The pressure at which the volume per atom of Mg10GeBi (C2) reaches 20.8 Å³, within 0.1 Å³, is sought by calculations with PBEsol in SIESTA 5.4.2. No settings other than 0, 1.5, 3 and 4.5 GPa were considered in the runs.

A first run at 4.5 GPa gives 20.6 Å³. It is known that pressure lowers the volume per atom. As the current value is too low, 3 GPa is run next and gives 21.2 Å³. Neither 3 GPa nor 4.5 GPa, adjacent among the available settings, gives a result within the tolerance, although the target of 20.8 Å³ lies between them. The closest result, 20.6 Å³, is obtained for 4.5 GPa. The target would be reached at about 4.0 GPa on a linear estimate.